The aim is to find the pressure that gives PbTiO3 (P4mm) a band gap of 1.48 eV, to within 0.01 eV. We run calculations with LDA in FLEUR MaX-R8.1 to find it. The crystal structures were relaxed with PBEsol before these calculations. Only the following settings are possible for the runs: 0, 4, 8 and 12 GPa.

We begin with a run at 0 GPa. It gives 1.66 eV. The search started at one end of the range, and the result was too high. That leaves only the settings on one side. I chose 8 GPa for the next run. The result was 1.52 eV. Fitting a straight line to the last two runs, we expect the target at about 10.3 GPa. We run at 12 GPa, as close as we can get. The result is 1.47 eV. This is within the tolerance, and the search is finished.